### Finding the share of Cl replaced by Br that gives SrCaCl4 (R-3m) its target formation energy

Goal: find the share of Cl replaced by Br at which the formation energy of SrCaCl4 (R-3m) reaches -2.676 eV/atom, within 0.020 eV/atom. We run rev-vdW-DF2 calculations in CP2K. We can run the calculations only at 0, 25, 50, 75 and 100 %.

The run at 50 % gives -2.491 eV/atom. Too high so far, and the direction is unclear from a single run. We add a run at 100 %: -2.350 eV/atom. The last change takes us further off. A run at 0 %, on the other side, yields -2.667 eV/atom. With -2.667 eV/atom at 0 %, the -2.676 eV/atom target is met after three runs.